This entry documents a search for the strain along [1-100] under uniaxial stress at which FeSe (NiAs type) attains a maximum atomic spin moment of 1.56 μB (tolerance 0.01 μB), using LDA in VASP. Before the present calculations, each structure was relaxed with PBEsol. Results exist for the settings -1.5, -0.75, 0, +0.75 and +1.5 % only. Intermediate settings were not computed.

The run at −1.5 %, the first of the series, gives 1.51 μB. A value that is too low at the outermost setting leaves only one direction open. This was the outcome of the first run, and the search continued with −0.75 %, which gave 1.53 μB. The change was in the correct direction but too small, so the search continues to 0 %, which gives 1.56 μB. The search therefore ends, having required three runs in total.